For Sc3InN4 (Cmmm), we seek the biaxial strain in the (001) plane at which the strain normal to the plane equals 0.578 % within 0.100 %, using PET-OMat-S calculations in UPET. For reference, the available settings are -2.4, -1.2, +1.2 and +2.4 %, and no others.

The first run, at +1.2 %, gives -0.554 %. So far the result is too low, and a crystal that is stretched in a plane usually gets thinner across it. The search therefore continues with -2.4 %, and the value becomes 1.319 %. A linear estimate from the last two runs puts the target near -1.0 %. The closest setting that can be used is -1.2 %, and it gives 0.630 %. The result meets the target within the tolerance, which ends the search after three runs.